Finding the pressure at which Au (fcc) reaches a target lattice parameter a

This section determines which pressure brings the lattice parameter a of Au (fcc) to 4.1160 Å within 0.0030 Å, using TPSS in VASP 6.6.1. Calculations are available only at 0, 2, 4 and 8 GPa.

The initial run is made at 2 GPa and gives 4.1010 Å. It is known that pressure usually shortens the lattice parameters. Given a result that is too low, the search continued with 0 GPa, which gave 4.1177 Å.

The result is close enough to 4.1160 Å to lie within the tolerance, so the search stops here. The runs, interpolated, suggest that exactly 4.1160 Å corresponds to about 0.20 GPa.